Search among crystals that contain silicon for a given effective hole mass

Among 14 crystals that contain silicon, one is sought whose effective hole mass lies within 0.1 mₑ of 0.8 mₑ. Each candidate is calculated in turn with PBEsol in VASP.

Values of band gap from earlier calculations are given for all candidates in the table below.

```
candidate,band gap (eV)
Ti2SiGeN4O2 (P1),2.480
Zr3SiO8 (Immm),2.476
AlAgSiTe4 (I-4),0.912
NbCoSi (half-Heusler),0.841
ThSiO4 (I4_1/amd),5.034
NbSi2BiO8 (I-4m2),1.017
Mg3ZnSi2Sn2O12 (P1),2.215
CdCu2SiTe4 (I-42m),0.386
SiGe2Sn3N8 (Cm),0.678
Si6SnC5 (P31m),0.637
SiSn2N4 (P2_1/m),1.081
Ba3Si2 (P4_32_12),0.373
Sr4MgCdSi4O14 (P-4),3.887
Al2SiSnO6 (R3),2.015
```

Among crystals that contain silicon, earlier calculations indicate that a larger band gap usually goes with a larger effective hole mass, and the search is guided accordingly.

1. Candidate 1: CdCu2SiTe4. Result: 0.1 mₑ.
2. Too low. Moving to a larger band gap, the search takes Al2SiSnO6, whose band gap is 2.015 eV, and obtains 1.7 mₑ.
3. Joining the two latest results by a straight line places the target near a band gap of 1.099 eV. SiSn2N4, with 1.081 eV, is the nearest remaining candidate and yields 1.7 mₑ.
4. Above target. Next: SiGe2Sn3N8, smaller band gap (0.678 eV). Result: 0.8 mₑ.

This is the crystal that was sought, and the search ends.